## Si2Ge3Pb (Imm2): determination of the share of Ge replaced by As required for a specified lattice parameter b

We require the share of Ge replaced by As that brings the lattice parameter b of Si2Ge3Pb (Imm2) to 12.294 Å (tolerance 0.001 Å). Runs were made with UPET 0.3.1 at the PET-MAD-S 1.6 level. Only the settings 0, 3.7, 6.67 and 16.67 % are available for calculation.

The initial run was made at 3.7 % and gave 12.291 Å. The result falls short of the target, but one run cannot show the trend. A second run at 0 % gives 12.288 Å. The last two runs, joined by a straight line, point to about 7.4 %. The run at 6.67 %, the nearest available, gives 12.294 Å. That lies within tolerance, and no further runs are needed.